Band gap across crystals that contain silicon: finding a match to the target

Out of 9 crystals that contain silicon, which one has a band gap of 1.5 eV within 0.1 eV? Candidates are calculated one at a time with PBE in VASP 6.6.1 to answer this. The candidates and their volumes per atom, as obtained in earlier calculations, are as follows:

| candidate | structure | volume per atom (Å³) |
|---|---|---|
| MgSiN2 | P3m1 | 11.085 |
| HfSi5N8 | I-4 | 10.666 |
| TiSi2C3 | P3m1 | 11.378 |
| ZrSi | Pnma | 17.761 |
| Ti2VSiC2 | P6_3mc | 11.513 |
| TaW2MoSi8 | P2/m | 13.911 |
| NiRuSi4 | C2/m | 14.027 |
| Si4GePbN8 | Pm | 12.088 |
| HfSiGe2O8 | P-1 | 10.023 |

For crystals that contain silicon, earlier results show that the band gap is mostly smaller where the volume per atom is larger, so the search follows that trend.

1. The search begins with HfSiGe2O8, for which the band gap is 2.1 eV.
2. As the result lies above the target, the search continues with MgSiN2, where the volume per atom is larger at 11.085 Å³, and obtains 1.5 eV.

This is the crystal we were looking for, so the search stops here.